The target is a band gap of 0.468 eV for HfSe2 (CdI2 type), within 0.008 eV. The setting to vary is number of layers. Each run uses revPBE in PySCF. These calculations used fixed structures. They had been relaxed earlier with PBE+D3(BJ). The settings at which a calculation may be performed are restricted to 1, 2, 3 and 4 layers.

The first run is at 2 layers. It gives 0.534 eV. This is too high. One run does not show which way to go. So the second run is at 4 layers. It gives 0.470 eV. This is within the tolerance. The search ends here.